Which of 9 single layers has an electron affinity of 5.032 eV, within 0.100 eV? The electron affinity is calculated with WC in Quantum ESPRESSO, one candidate at a time.

The table below collects the mean nearest-neighbour distance for every candidate, as found in earlier calculations.

| candidate | mean nearest-neighbour distance (Å) |
|---|---|
| TiPbI3Cl3 | 2.576 |
| PbCl2 | 2.897 |
| Al2SeS | 2.382 |
| GeTe | 2.704 |
| GaSe | 2.446 |
| ZrSeS | 2.592 |
| GeS | 2.378 |
| BN | 1.446 |
| MgCl2 | 2.507 |

The choice is guided by a trend seen earlier for single layers. Those with a larger mean nearest-neighbour distance mostly show a larger electron affinity. The search begins with ZrSeS, whose electron affinity is 5.257 eV. Since the value lies above the target, we take MgCl2, whose mean nearest-neighbour distance is smaller at 2.507 Å. Its result is 2.208 eV. The value falls short, so the next choice is TiPbI3Cl3, with a larger mean nearest-neighbour distance of 2.576 Å. It comes out at 5.056 eV. Since this lies within the tolerance, the search ends with this crystal.